# Selecting from crystals of space group C2/m by density of states near the Fermi level

Among 9 crystals of space group C2/m, which one has a density of states near the Fermi level of 0.54 states/eV per atom (within 0.01 states/eV per atom)? We compute candidates singly with r2SCAN+rVV10 in the unnamed code. The calculations start from structures already relaxed with r2SCAN. The table below lists the known mean atomic mass of each candidate.

| candidate | mean atomic mass (u) |
|---|---|
| ZrHfCo4Si4 | 62 |
| HfCoNiSi2 | 70 |
| In4PIO4 | 68 |
| Hf2TiNbC4 | 68 |
| AlCuAg | 66 |
| CoW7 | 168 |
| ReW7 | 184 |
| Ge3C | 57 |
| W7Mo | 173 |

Among crystals of space group C2/m, a higher mean atomic mass mostly goes with a higher density of states near the Fermi level, according to earlier results. This guides our choice of candidates. The first candidate is In4PIO4, and its density of states near the Fermi level comes out as 0.26 states/eV per atom. Too low, so we turn to a higher mean atomic mass and pick W7Mo (173 u). The result is 0.43 states/eV per atom. That is too low, so we take a crystal with a higher mean atomic mass: ReW7, with 184 u. It gives 0.54 states/eV per atom. The result satisfies the target 0.54 states/eV per atom, so the search ends here. It takes three runs.